**The Young's modulus of crystals of space group R3: a targeted screening**

Which of 13 crystals of space group R3 has a Young's modulus of 88.51 GPa, within 8.00 GPa? We calculate the Young's modulus one candidate at a time with PET-OMat-S+D3(BJ) in UPET.

Values of the volume per atom from earlier calculations are available for all candidates and appear in the table that follows.

```
candidate      volume per atom (Å³)
Li2TiWO6                      10.06
ZrZnI6                        36.44
Y2GaN3                        15.38
Y4AlGaN6                      15.19
Si3C3N8                        8.89
LaFe2BiO6                     12.40
Sr2CaGa3Si3H3                 17.57
SnPbI6                        40.95
ScAlCl6                       23.99
AlGa4InSb6                    29.87
Li2WSnO6                      10.60
LuScCl6                       26.97
AlGa4InAs6                    23.78
```

Previous results for crystals of space group R3 suggest that their Young's modulus mostly falls as the volume per atom rises, being lower where the volume per atom is larger. This relation guided which candidates were tried.

The first candidate is LaFe2BiO6, whose Young's modulus comes out as 174.34 GPa. The value exceeds the target, so the next candidate has a larger volume per atom. This is AlGa4InAs6, with 23.78 Å³, and it gives 90.36 GPa. Its value matches the target of 88.51 GPa within the tolerance, so this crystal is the one the search was looking for.